# Finding the pressure that gives MgZnO2 (P3m1) a chosen volume per atom

For MgZnO2 (P3m1), which pressure gives a volume per atom of 11.785 Å³, to within 0.030 Å³? Calculations with SevenNet-l3i5, run in SevenNet 0.13.0, will tell us. Calculations are possible at 0, 1.5, 3 and 6 GPa, but not at any setting in between.

The first calculation is made at 0 GPa and gives 12.328 Å³.

The current value is too high, and pressure lowers the volume per atom. This points towards 3 GPa, where the result is 12.036 Å³.

A straight line through the last two runs reaches the target at about 5.6 GPa. The nearest available setting is 6 GPa, which gives 11.774 Å³.

This result is close enough to the target, so no further runs are needed.